Solution: choosing the biaxial strain in the (0001) plane that gives SiSn (R3m) its wanted mean nearest-neighbour distance

Problem: at which biaxial strain in the (0001) plane does the mean nearest-neighbour distance of SiSn (R3m) reach 2.5139 Å, within 0.0008 Å? Calculations with PBEsol in VASP answer this. At settings other than -1.5, -1, -0.5 and 0 %, no runs are possible.

To begin, 0 % is tried, giving 2.5246 Å. Next step: -1 %, chosen because the value is too high and stretching a crystal usually moves its atoms apart. This run gives 2.5138 Å. At -1 % the result is 2.5138 Å, which meets the target of 2.5139 Å. That took two runs in all.